## Finding the thickness of a film with (110) faces that sets the band gap of LiAgF2 (I-42d)

At what thickness of a film with (110) faces does the band gap of LiAgF2 (I-42d) reach 3.979 eV, to within 0.050 eV? We answer this with calculations using HSE06@PBE in GPAW. All geometries were taken from earlier relaxations with PBE. The settings at which a run can be made are 3.7, 5.5, 7.3 and 9.2 Å, and none besides.

The first run, at 3.7 Å, gives 4.536 eV.

The opening run, at an extreme setting, gave too high a value. That leaves settings on a single side. Next is 5.5 Å, with a result of 4.005 eV.

We are within the tolerance, so the search is complete.